This protocol describes a search through 8 films with (100) faces that contain tin for a density of states near the Fermi level of 0.41 states/eV per atom, within 0.01 states/eV per atom. The candidates are calculated one by one with CP2K 2026.2 at the PBE level. Previous calculations provide the mean nearest-neighbour distance of all candidates, and we summarise them in the table that follows.

| candidate | crystal structure | film | mean nearest-neighbour distance (Å) |
|---|---|---|---|
| Pd3SiSn2(100) | – | 9 Å, Si at the surface | 2.5913 |
| Pd3Sn2Bi(100) | – | 9 Å, Bi at the surface | 2.7418 |
| LaPdRuSn2(100) | I-4m2 | 8.9 Å | 2.7018 |
| Pd3GeSn2(100) | – | 9 Å, Ge at the surface | 2.6601 |
| Hf2Ti2Si6GeSn(100) | – | 9 Å, Sn at the surface | 2.5697 |
| PdSn2Pb2(100) | P2/c | 18.1 Å | 2.8731 |
| PdSn(100) | – | 9 Å, Sn at the surface | 2.7317 |
| Ag3Sn(100) | – | 7 Å, Ag at the surface | 2.9860 |

Previous results for films with (100) faces that contain tin suggest a rule we can use here: a larger mean nearest-neighbour distance mostly comes with a lower density of states near the Fermi level. We pick candidates accordingly.

1. Run 1: PdSn(100), which gives 0.46 states/eV per atom.
2. We are above the target and go to a larger mean nearest-neighbour distance: the calculation for PdSn2Pb2(100), with a mean nearest-neighbour distance of 2.8731 Å, yields 0.44 states/eV per atom.
3. Since we are above the target, we move to a larger mean nearest-neighbour distance. Ag3Sn(100), at 2.9860 Å, gives 0.33 states/eV per atom.

The search ends here without a match. The results so far and the rule that guided the search indicate that the wanted crystal should have a mean nearest-neighbour distance between 2.8731 Å and 2.9860 Å, but none of the untried candidates falls in that range. The closest result came from PdSn2Pb2(100), with 0.44 states/eV per atom. In all, three runs were made.